The question here is at which biaxial strain in the (001) plane the maximum atomic spin moment of La2Mn3Ir3Ge4 (P2/m) reaches 2.42 μB, within 0.01 μB. We answer it with PBEsol calculations in Quantum ESPRESSO. The settings available for a run are -1.5, -0.75, 0, +0.75 and +1.5 %, and nothing in between.

Running at 0 % first, we obtain 2.51 μB. We are above the target, but one run does not give us a slope. At −0.75 %, the next run gives 2.46 μB. From the last two runs, a linear estimate lands at about −1.35 %. The closest setting we have is −1.5 %. There the value is 2.42 μB. That is close enough to 2.42 μB, and the search ends after three runs.